Using VASP 6.6.1 and HSE06, we look for the biaxial strain in the (001) plane at which the calculated minimum direct gap of Ga2AsP (P-4m2) equals 2.134 eV, allowing a deviation of 0.006 eV. All calculations start from structures that were relaxed with PBEsol in a previous step. Keep in mind that runs are available only at -3, -2, -1 and 0 %, so the answer has to be one of these values.

Our first run is at 0 %, and it comes out at 2.007 eV.

Run one took an extreme setting and fell short. Settings on one side are all that is left. Trying -1 % gives 2.052 eV.

If we draw a straight line through the two most recent results, it meets the target near -2.8 %. We therefore run at -3 %, the closest setting we can use, and get 2.133 eV.

That is close enough to the target of 2.134 eV, and the search stops after three runs.